Here the search runs over 8 crystals of space group Cm that contain sulfur. The aim is an effective electron mass of 0.11 mₑ, within 0.02 mₑ, and each candidate is calculated separately with PBE in Quantum ESPRESSO 7.5. For each candidate, the minimum direct gap is already known from previous calculations, and the table below gathers them.

| candidate | minimum direct gap (eV) |
|---|---|
| SiGe2PbS5 | 1.171 |
| Be3HgS4 | 1.786 |
| Li2CuTeS3I | 1.234 |
| CsLiH4SO5 | 4.949 |
| ZnCd4HgS6 | 0.755 |
| ZnCdHgS3 | 0.601 |
| Zn3TeSeS | 0.971 |
| GaInS3 | 1.028 |

In earlier results for crystals of space group Cm that contain sulfur, the crystals whose minimum direct gap is larger mostly have an effective electron mass that is larger. This trend guides the choice.

The first candidate is CsLiH4SO5, whose effective electron mass comes out as 1.18 mₑ.

This is too high, so the next candidate should have a smaller minimum direct gap: ZnCd4HgS6, with a minimum direct gap of 0.755 eV. It gives 0.10 mₑ.

This crystal satisfies the search, which ends here after two runs.